Finding the biaxial strain in the (010) plane that gives RhRu (C2) its target in-plane stress

Goal: find the biaxial strain in the (010) plane at which the in-plane stress of RhRu (C2) reaches -3.521 GPa, within 0.600 GPa. We run PET-OMAD-S calculations in UPET 0.3.1. The only settings we can calculate are -1, -0.5, +0.5 and +1 %.

First run at -1 %: -6.625 GPa. The value so far is too low. Since more stretching needs more tensile stress, the next run moves to +0.5 %, which gives 3.026 GPa.

We fit a straight line to the last two runs, which hits the target near -0.52 %. The run at -0.5 %, closest to that, gives -3.224 GPa. That lies close enough to -3.521 GPa, and the search ends after three runs.